At which biaxial strain in the (001) plane does the strain normal to the plane of Ba2SnO4 (I4/mmm) come to -0.51 %, within 0.10 %? Calculations with rigid-ion Morse in LAMMPS answer this. No values are stored for settings other than -1.6, -0.8, +0.8 and +1.6 %.

A first calculation at -0.8 % yields 0.51 %. The value so far is too high. Since a crystal that is stretched in a plane usually gets thinner across it, the next run uses +1.6 %, which gives -0.96 %.

Drawing a straight line through the last two results puts the target near +0.87 %. The closest setting on offer, +0.8 %, gives -0.49 %. Since this lies within the tolerance of the target, no further runs are needed.